The biaxial strain in the (111) plane at which the mean nearest-neighbour distance of InAs (rock salt) attains 2.873 Å, to within 0.001 Å, is to be determined. For this purpose, calculations are carried out with SevenNet-l3i5 using SevenNet. The settings open to calculation are restricted to -0.8, 0, +0.8 and +1.6 %.

The first run, at 0 %, gives 2.879 Å.

The value obtained so far is too high. Since stretching a crystal usually moves its atoms apart, the next run is made at -0.8 %, which gives 2.873 Å. This value lies within the tolerance of the target, so the search is concluded after two runs.